Finding a crystal with a given volume per atom among crystals of space group R3m

The task is to find which of 13 crystals of space group R3m has a volume per atom of 22.08 Å³, within 0.50 Å³. For this, the volume per atom of one candidate after another is calculated with PBE, using VASP.

Before the search is started, the mean atomic mass is known for every candidate, as shown below.

| candidate | mean atomic mass (u) |
|---|---|
| InB4PN4 | 24.5 |
| YSc2Al2P5 | 38.8 |
| GaCuPCl | 49.9 |
| AlGaCuO4 | 32.0 |
| Zn6PbS7 | 58.9 |
| Li4Ga2CdPd | 48.3 |
| LuAuPF | 105.5 |
| Mg2Cd3S5 | 54.6 |
| CdGeN2 | 53.3 |
| In2Ag | 112.5 |
| Fe2CoNi2Pt3 | 109.2 |
| BSbN2 | 40.1 |
| CuSnTeSe | 97.2 |

From earlier results it is known that, for crystals of space group R3m, the volume per atom is mostly larger when the mean atomic mass is higher. This rule, which is limited to crystals of space group R3m, is followed here.

The search is started with CdGeN2. Its volume per atom comes out as 14.10 Å³.

The value is too low. The next candidate is therefore CuSnTeSe, whose mean atomic mass of 97.2 u is higher, and 23.62 Å³ is found for it.

This result is too high, so a crystal with a lower mean atomic mass is chosen next: Zn6PbS7, whose mean atomic mass is 58.9 u. It gives 21.89 Å³.

This crystal is therefore the one that was looked for, and the search is complete.